The task is to find, among 10 crystals of space group Cm, a crystal with a mean nearest-neighbour distance of 2.7232 Å, within 0.0300 Å. We calculate the mean nearest-neighbour distance for one candidate after another, with PBEsol in Quantum ESPRESSO.

We already know the mean atomic mass of each crystal, and the table gives these values.

```
candidate    mean atomic mass (u)
Hf7TiC5                     104.4
Y2Tl2TeS3                   101.3
Li3AlGaInO6                  27.4
AlInB6N8                     19.9
AlGa2P2N                     40.4
TiTa2NbC4                    68.8
ZnHg3Te4                    147.2
Zr7HfC3N5                    57.7
Mn3TlAuO8                    53.4
NaTiV2O6                     26.9
```

To choose among the candidates, we use a trend seen in earlier results for crystals of space group Cm: those with a higher mean atomic mass mostly show a larger mean nearest-neighbour distance.

We begin with Hf7TiC5, which gives 2.2085 Å. We are below the target, and a crystal with a higher mean atomic mass comes next: ZnHg3Te4, at 147.2 u. Its result is 2.7317 Å. With this, the target of 2.7232 Å is met, and the search among the crystals ends.